The aim is to determine the uniaxial strain along x for which SnO (P4/nmm) attains a pressure of 1.6 GPa, within a tolerance of 0.1 GPa. The calculations are carried out in the unnamed plane-wave code with PBE+D3(BJ). Calculations are available only at the following settings: -3, -2.4, -1.8, -1.2 and −0.6 %.

A first calculation at −1.2 % returns 0.8 GPa. So far the result is too low. It is known that stretching a crystal lowers the pressure in it. The search therefore moves to −2.4 %, which yields 1.6 GPa. The result is within the tolerance, so no further run is needed. In total, two runs were made.